# Which biaxial strain in the (0001) plane gives the in-plane stress we want for Ge3Sn (P-3m1)

We want the biaxial strain in the (0001) plane at which Ge3Sn (P-3m1) has an in-plane stress of 0.843 GPa, to within 0.200 GPa. To find it we run GFN1-xTB in tblite at several settings. Runs are possible only at -1.6, -0.8, +0.8 and +1.6 %.

Starting point: -1.6 %, which gives -1.671 GPa. The value so far is too low. Since more stretching needs more tensile stress, the next setting to try is -0.8 %, which gives -0.794 GPa. A straight line through the last two runs reaches the target at about +0.69 %. The nearest setting we can use is +0.8 %, and it gives 0.760 GPa. That is within the tolerance, so the search ends here.